We sought the biaxial strain in the (001) plane at which the in-plane stress of Cu3AuSn4 (C2) reached 0.738 GPa to within 0.200 GPa, using LDA calculations in the unnamed plane-wave code. Only the settings -1, -0.5, +0.5 and +1 % were accessible to the calculations.

The first run, at +1 %, gave 1.413 GPa.

So far the value had been too high. As more stretching needs more tensile stress, the search continued at +0.5 %, where the result was 0.757 GPa.

That result lay close enough to the target of 0.738 GPa, so no further runs were made.